### Uniaxial stress of TiPtIr2Si4 (Pm) as a function of strain along [001] under uniaxial stress

For TiPtIr2Si4 (Pm), the strain along [001] under uniaxial stress is varied until the uniaxial stress is within 0.5 GPa of -4.9 GPa. All runs use PBEsol in VASP 6.6.1. Runs exist for -3, -1.5, +1.5 and +3 % only. Other settings are not covered.

Starting value: -2.4 GPa at -1.5 %.

-3 % is chosen next. The value so far is too high, and more stretching needs more tensile stress. The run with -3 % gives -4.8 GPa. This value meets the target within the tolerance, and the search is finished after two runs.